### Longitudinal speed of sound screening of crystals that contain platinum

Among 8 crystals that contain platinum, we look for one whose longitudinal speed of sound equals 3.5 km/s within 0.1 km/s. UPET 0.3.1 calculates the longitudinal speed of sound at the PET-OMat-S level for one candidate at a time. Below, the table shows the mean atomic mass already available for all candidates.

| candidate | structure | mean atomic mass (u) |
|---|---|---|
| Ti4NiPt3Ge4 | R3m | 93.83 |
| Fe2NiCu4Pt | Amm2 | 77.46 |
| InPtSn | P-4m2 | 142.87 |
| CuPt7 | Fm-3m | 178.64 |
| Hg2PdPt3Te6 | P-3m1 | 154.87 |
| Fe6Co6NiPt | P4mm | 67.32 |
| NaInPtPb | F-43m | 135.02 |
| Ni3Pt | Cu3Au type | 92.79 |

Earlier results show a trend within crystals that contain platinum. A higher mean atomic mass mostly comes with a lower longitudinal speed of sound, which points to the next candidate. The first calculation, for Fe6Co6NiPt, returns a longitudinal speed of sound of 5.2 km/s. Above target. Next comes InPtSn, with a higher mean atomic mass (142.87 u), and the result is 3.4 km/s. This crystal satisfies the target of 3.5 km/s within the tolerance, and the search closes after two runs.